Among 11 crystals of three elements, which one has a mean nearest-neighbour distance of 2.5767 Å? The tolerance is 0.0300 Å. Candidates are calculated one after another with PBEsol in GPAW 26.7.0.

Each candidate's mean atomic mass is already known. The table below shows these values.

```
candidate         mean atomic mass (u)
Cu2GeSe3 (Cc)                    72.77
HgSnS2 (R-3m)                    95.86
CoNiPt2 (Cm)                    126.95
TaWMo (I4mm)                    153.58
TiWSi2 (R-3m)                    71.97
TiV4Si3 (I4/mcm)                 41.99
RbSnAs (P6_3mc)                  93.03
Li3Fe3Se4 (Cm)                   50.42
Si3GeO8 (P312)                   23.74
NbCrN2 (P4/mmm)                  43.23
PtSn3S8 (R-3m)                   67.31
```

Among crystals of three elements, a higher mean atomic mass mostly goes with a larger mean nearest-neighbour distance. The search uses this rule to choose the next candidate.

Candidate one is TaWMo. Its calculated mean nearest-neighbour distance is 2.7337 Å. This is too high. A crystal with a lower mean atomic mass is next: CoNiPt2, with 126.95 u. It gives 2.5677 Å. This matches the target of 2.5767 Å within the tolerance. It is the crystal that was sought.